# Searching crystals that contain nickel for a target density

The task is to find, among 8 crystals that contain nickel, a crystal with a density of 3.8 g/cm³, to within 0.1 g/cm³. Each candidate is calculated separately with MACE-MPA-0 in MACE.

Below, the candidates are listed with their known mean atomic mass.

| candidate | structure | mean atomic mass (u) |
|---|---|---|
| Ni2RuMo | Pmmm | 78.60 |
| MnFe2Ni | P2/m | 56.33 |
| KNiF3 | I4/mcm | 30.96 |
| Ni7PtSi6Ge2 | Pm | 57.48 |
| InNiAuSn | P3m1 | 122.30 |
| Mn2FeCo3Ni6 | Pmm2 | 57.89 |
| NiCuPdSn | F-43m | 86.84 |
| GaNi2Sb | Pmn2_1 | 77.22 |

For crystals that contain nickel, earlier results link a higher mean atomic mass to a higher density in most cases. The choice of candidates follows this rule.

First we calculate NiCuPdSn: the density is 9.8 g/cm³.

Since the value is above the target, the next choice is KNiF3, whose mean atomic mass is lower at 30.96 u. The result is 3.8 g/cm³.

The search ends with this crystal, which meets the target after two runs.